Adjusting the share of Ba replaced by Sr to give Ba3ZrTi2O9 (P-3m1) a chosen band gap

The question here is at which share of Ba replaced by Sr the band gap of Ba3ZrTi2O9 (P-3m1) reaches 3.09 eV, within 0.01 eV. Calculations with mBJ in VASP answer it. For the crystal structures, a relaxation with another method, PBEsol, was done first. One thing to be aware of is that the setting cannot be varied freely. Runs are possible at 0, 33.3, 66.7 and 100 % and at no other values.

At 66.7 %, the starting point, the result is 3.16 eV. The value is too high, but a single run cannot show which way the setting should change. A second run at 100 % gives 3.21 eV. The last two points, joined by a straight line, hit the target at about 20 %. The nearest setting to that is 33.3 %, which comes out at 3.10 eV. That is close enough to 3.09 eV, so no further runs were needed.